## Search among crystals of two elements for a given density

Among 10 crystals of two elements, one is sought whose density lies within 0.200 g/cm³ of 3.401 g/cm³. The density is obtained candidate by candidate from LDA calculations in VASP.

The known mean atomic masses of the candidates are as follows.

```
candidate            mean atomic mass (u)
CrN (zinc blende)                      33
TiAl3 (Pmm2)                           32
ZnS (P3m1)                             49
Ti3Ag (Cu3Au type)                     63
WSi2 (I4/mmm)                          80
NbZn3 (Cu3Au type)                     72
SrTe (rock salt)                      108
K2Pt (antifluorite)                    91
PdSn (Pnma)                           113
LiGa (Fd-3m)                           38
```

Among crystals of two elements, a higher mean atomic mass has mostly gone with a higher density in earlier results, and the choice is guided by this.

1. The first candidate is ZnS, with a density of 4.343 g/cm³.
2. The value lies above the target, so LiGa, whose mean atomic mass of 38 u is lower, is calculated next, giving 4.589 g/cm³.
3. LiGa does not follow the expected tendency: its result moves away from the target, so factors other than the mean atomic mass play a part. With the result above the target, TiAl3 follows, having a mean atomic mass of 32 u, which is lower. Its result is 3.454 g/cm³.

This crystal meets the target within the tolerance and is the one sought, found after three runs.